Which of 8 crystals that contain chlorine has a maximum zone-centre phonon frequency without LO shift of 275.78 cm⁻¹, within 20.00 cm⁻¹? The maximum zone-centre phonon frequency without LO shift is calculated with PBEsol in Quantum ESPRESSO, one candidate at a time.

Earlier calculations already give the volume per atom of each candidate. The table below lists them.

| candidate | volume per atom (Å³) |
|---|---|
| K2PtCl4 (P4/mmm) | 28.221 |
| Ba2IClF2 (P4mm) | 26.365 |
| CsAgClF (P4/mmm) | 28.867 |
| BaCl2 (Pnma) | 28.441 |
| Cs2LiYCl6 (Fm-3m) | 27.731 |
| Cs3RbCl4 (Im-3m) | 32.642 |
| CsHClF (Ima2) | 24.121 |
| Ba2AuClO2 (R-3m) | 25.482 |

The choice of candidates draws on a trend seen in crystals that contain chlorine. There, a larger volume per atom mostly goes with a lower maximum zone-centre phonon frequency without LO shift.

Starting with Ba2AuClO2, we get 592.15 cm⁻¹.

That is too high, so the next candidate should have a larger volume per atom. The choice is Ba2IClF2, whose volume per atom is 26.365 Å³. It gives 275.30 cm⁻¹.

That result is close enough to the target of 275.78 cm⁻¹. The search ends with this crystal.